**The strain along [001] under uniaxial stress at which Al3InSbP3 (Pmm2) reaches a target volume per atom**

This section looks at the volume per atom of Al3InSbP3 (Pmm2). We look for the strain along [001] under uniaxial stress where it equals 23.564 Å³, within 0.010 Å³. All runs use PBEsol in VASP 6.6.1. Only the following settings are possible for the runs: -1, 0, +1 and +2 %.

The first run is at 0 %. It gives 23.639 Å³. The result was too high, so the setting had to change. From physics, stretching a crystal usually gives it more volume. This points to −1 %, which gave 23.564 Å³. This is within the tolerance of the target, so the search ends.